This search looked for a crystal among 8 crystals of three elements whose elastic constant C11 was 203.82 GPa to within 10.00 GPa. Each candidate was calculated separately with revPBE in SIESTA. The following values of volume per atom, one per candidate, came from earlier calculations.

| candidate | structure | volume per atom (Å³) |
|---|---|---|
| CsNaF2 | R-3m | 21.0 |
| SnCO4 | I-4 | 13.4 |
| GaInSb2 | P3m1 | 34.6 |
| GeSiO3 | cubic perovskite | 9.6 |
| ScGaO3 | cubic perovskite | 13.8 |
| AlMoN2 | P-3m1 | 9.5 |
| InBP2 | P-4m2 | 18.6 |
| K4HgAs2 | R-3m | 39.3 |

Earlier results for crystals of three elements showed that those with a larger volume per atom mostly had a lower elastic constant C11. This guided the choice of candidates.

CsNaF2 was calculated first and gave 42.67 GPa. The value was too low. The search moved to a smaller volume per atom with GeSiO3 (9.6 Å³), which gave 285.72 GPa. A straight line through the last two results gave about 13.4 Å³ for the volume per atom at the target. The candidate left closest to this was SnCO4, at 13.4 Å³, and it gave 79.58 GPa. Outcome of the search: no match. Following the results and the rule used to choose candidates, the volume per atom of the wanted crystal was expected to lie between 9.6 Å³ and 13.4 Å³. No untried candidate was in that window. The closest value, 285.72 GPa, came from GeSiO3.